The aim is to identify, among 11 crystals that contain cadmium, a crystal whose maximum zone-centre phonon frequency without LO shift is 634.0 cm⁻¹ to within 10.0 cm⁻¹. Candidates are calculated one after another with r2SCAN using VASP.

Earlier calculations give the following values of mean nearest-neighbour distance for the candidates.

| candidate | mean nearest-neighbour distance (Å) |
|---|---|
| CdPbS2 (P4/mmm) | 2.8623 |
| CdSiAsP (I2_12_12_1) | 2.3675 |
| CdAg2SiTe4 (I-42m) | 2.6421 |
| InCdAsTe (R3m) | 2.6859 |
| MgCdS2 (R3m) | 2.4710 |
| HgCdTe2 (R3m) | 2.8421 |
| ZrCdO3 (cubic perovskite) | 2.2218 |
| Cd2HgS3 (I-4m2) | 2.5510 |
| CdGeAs2 (I-42d) | 2.4977 |
| MnCd (CsCl type) | 2.8725 |
| CdSe (wurtzite) | 2.6573 |

Among crystals that contain cadmium, a larger mean nearest-neighbour distance has mostly gone with a lower maximum zone-centre phonon frequency without LO shift in earlier results, and the search uses this as a guide.

The first candidate is CdGeAs2, with a maximum zone-centre phonon frequency without LO shift of 262.1 cm⁻¹.

Too low, so the search moves to a smaller mean nearest-neighbour distance. ZrCdO3, with 2.2218 Å, gives 627.7 cm⁻¹.

This value lies within the tolerance, which identifies the crystal sought. The search stops after two runs.